The task is to find the share of W replaced by Cr at which the maximum atomic spin moment of TaWN2 (P-6m2) reaches 2.50 μB, within 0.08 μB. MS2 calculations in VASP provide the answer. The structures are relaxed with PBEsol first and then used as they are. The available runs cover 25, 50, 75 and 100 % and no settings in between.

We start at 50 % and obtain 1.83 μB. That is too low, and one run does not show which way to go, so the second run uses 25 %. It gives 2.50 μB. The result lies within the tolerance, which ends the search after two runs.